Search over biaxial strain in the (0001) plane for SrCaF4 (R-3m), target density 3.87 g/cm³ within 0.01 g/cm³, using PBEsol in Quantum ESPRESSO. The settings are limited to -1.5, 0, +1.5 and +3 %.

Start at +3 %, giving 3.74 g/cm³. Because stretching a crystal usually lowers its density and the current value is too low, +1.5 % is tried next. It gives 3.81 g/cm³.

A straight line through the last two runs reaches the target near +0.2 %. The nearest available setting is 0 %, which gives 3.87 g/cm³. That meets the target of 3.87 g/cm³ within tolerance after three runs. Search complete.